Our target is a band gap of 0.570 eV for GaAs (zinc blende), within 0.040 eV. We vary the pressure and calculate each setting with LDA in GPAW. We restrict the search to 0, 2, 4 and 8 GPa, since the setup allows runs at these settings only.

We start at 0 GPa and get 0.452 eV. Because the first run starts at the end of the available range and falls short of the target, the search continues only on the remaining side. Setting 4 GPa follows and yields 0.821 eV. A straight line through the last two runs reaches the target at about 1.3 GPa. The nearest available setting is 2 GPa, and it gives 0.645 eV. Neither 0 GPa nor 2 GPa reaches the tolerance, although 0.570 eV lies between their results. The search therefore stops with 2 GPa as the nearest setting, giving 0.645 eV, and estimates by a straight line that the target falls at about 1.2 GPa.